The aim is to find the share of O replaced by Se at which the refractive index at 193 nm of MgO (rock salt) reaches 2.167, within 0.040. This is determined by calculations with r2SCAN (shifted to the ωB97X gap) in VASP. The runs are restricted to the settings 0, 25, 75 and 100 %.

The first setting tested was 100 %, giving 2.311. A value that was too high was obtained with the first run, which used an extreme setting. Settings on one side only are left to be tried. 25 % was run next and yielded 1.774.

From a straight line through the last two points, the target is expected at approximately 80 %, so the nearest available setting, 75 %, was used next, giving 2.161. This is within the tolerance of the target, and the search was ended after three runs.

The runs are summarised below in chronological order.

| share replaced (%) | refractive index at 193 nm |
|---|---|
| 100 | 2.311 |
| 25 | 1.774 |
| 75 | 2.161 |